Among 8 crystals of space group Pm that contain arsenic, which reaches a density of 5.54 g/cm³ to within 0.06 g/cm³? Unnamed-code calculations with PBEsol, one candidate at a time, will tell.

The candidates and their known mean atomic mass:

| candidate | mean atomic mass (u) |
|---|---|
| AlGaAsP | 50.7 |
| Ga2In2AsN3 | 60.8 |
| AlGa2BAs2N2 | 44.4 |
| Sc3B5As4P4 | 38.3 |
| Cs2AsPH4O8 | 31.5 |
| Al4Ga4Sb3As5 | 70.4 |
| Al2Ga4As3P3 | 54.2 |
| AlGa5As3P3 | 57.8 |

Guide for the choice: in earlier results for crystals of space group Pm that contain arsenic, the density was mostly higher where the mean atomic mass was higher.

1. The first candidate is Al2Ga4As3P3, with a density of 4.20 g/cm³.
2. The value falls short of the target, so the next candidate has a higher mean atomic mass. Ga2In2AsN3, at 60.8 u, gives 6.41 g/cm³.
3. Linear estimate: mean atomic mass ≈ 58.2 u. Closest remaining candidate: AlGa5As3P3, at 57.8 u. Result: 4.49 g/cm³.

The search stops here. To reach the target of 5.54 g/cm³, the crystal should have a mean atomic mass between 57.8 u and 60.8 u. No untried candidate lies in this window. The nearest value came from Ga2In2AsN3: 6.41 g/cm³.